We seek a crystal among 12 crystals that contain arsenic with an effective electron mass of 0.43 mₑ, within 0.02 mₑ. The effective electron mass is computed for one candidate at a time. The calculations use PBEsol+D3 in SIESTA 5.4.2. The geometry of each crystal was first relaxed with PBEsol.

Each candidate's band gap was calculated before. The values are listed here.

| candidate | structure | band gap (eV) |
|---|---|---|
| NaLiAs2Se4 | Cm | 0.53 |
| AlGa5As4P2 | R3 | 0.91 |
| B3SbAsP | Imm2 | 0.48 |
| Al3In3As2P4 | Cm | 1.45 |
| Al3In3As4P2 | Cm | 1.04 |
| Al5As3P2 | R3m | 1.22 |
| Al3In2SbAs4 | R3m | 0.45 |
| Sr3LiAsO6 | R-3c | 2.85 |
| Sr6Li2SbAsO12 | R-3 | 2.99 |
| AlGaInAs3 | Cm | 0.67 |
| AlGa2As2P | P3m1 | 1.16 |
| Al3Ga2Sb4As | R3m | 0.33 |

The choice rests on earlier results for crystals that contain arsenic. There, a larger band gap mostly comes with a larger effective electron mass. We start with AlGa5As4P2. The result is 0.11 mₑ. The result lies below the target. So we move to a larger band gap. Sr3LiAsO6, with 2.85 eV, gives 0.44 mₑ. This crystal meets the target of 0.43 mₑ. The search stops here.